Tuning the volume per atom of BaSrMgReO6 (F-43m) by strain along [001] under uniaxial stress

For BaSrMgReO6 (F-43m), the volume per atom depends on the strain along [001] under uniaxial stress. This search finds the strain along [001] under uniaxial stress that gives a volume per atom of 13.14 Å³, within 0.01 Å³. The calculations are done with PBE in VASP. Only the settings -1.5, -0.75, 0, +0.75 and +1.5 % are available for runs.

The search starts at 0 %. The result is 13.19 Å³. The value so far is too high. Since stretching a crystal usually gives it more volume, the next setting is taken from the side this points to. That setting is -0.75 %. It gives 13.15 Å³. This meets the tolerance. The workflow ends the search.